Which of 11 crystals that contain cadmium has a minimum direct gap of 3.27 eV, within 0.10 eV? The minimum direct gap is calculated for one candidate at a time, with LDA in GPAW. Relaxation of the structures preceded these runs and used PBEsol. Each candidate's mean atomic mass is known in advance:

| candidate | structure | mean atomic mass (u) |
|---|---|---|
| CsCdP3O6 | R3 | 39 |
| ZnCdGeSnO6 | R3 | 47 |
| MgCd5SeS5 | P3m1 | 69 |
| Cd5PbS6 | P3m1 | 80 |
| ZnCdTe2 | P3m1 | 108 |
| SrCd2P2 | P-3m1 | 75 |
| MgCdSe2 | P3m1 | 74 |
| CdSeO3 | Pnma | 48 |
| MgZn2CdS4 | Cm | 49 |
| Cd5Te4Se | I-4 | 115 |
| CdSnO3 | Pnma | 56 |

Earlier results for crystals that contain cadmium show a trend. Those with a higher mean atomic mass mostly have a smaller minimum direct gap. This guides the choice of the next candidate.

The search starts with Cd5PbS6, which gives 1.02 eV.

Too low. So the next pick has a lower mean atomic mass. ZnCdGeSnO6, with 47 u, gives 1.59 eV.

The result is below the target. CsCdP3O6 has a lower mean atomic mass (39 u) and is tried next. It gives 3.20 eV.

This is the crystal the search was for. The search ends.